A sequence of runs with r2SCAN in VASP is carried out to identify the strain along [001] under uniaxial stress at which the density of Y2Hf2O7 (Fd-3m) equals 7.582 g/cm³ within 0.007 g/cm³. The settings considered here are restricted to -2, -1, 0, +1 and +2 %.

A first calculation at +2 % gives 7.484 g/cm³. It is known that stretching a crystal usually lowers its density. With the current value too low, the calculation was therefore repeated at 0 %, which yielded 7.561 g/cm³.

From a straight line through the two most recent results, the target is expected at about -0.5 %. The run is made at -1 %, the nearest available setting, and gives 7.598 g/cm³. None of the available settings reproduces 7.582 g/cm³ within the tolerance. It lies between the values for the adjacent settings -1 % and 0 %, of which -1 % is the closer, with 7.598 g/cm³. A straight line through both results reaches the target at approximately -0.6 %.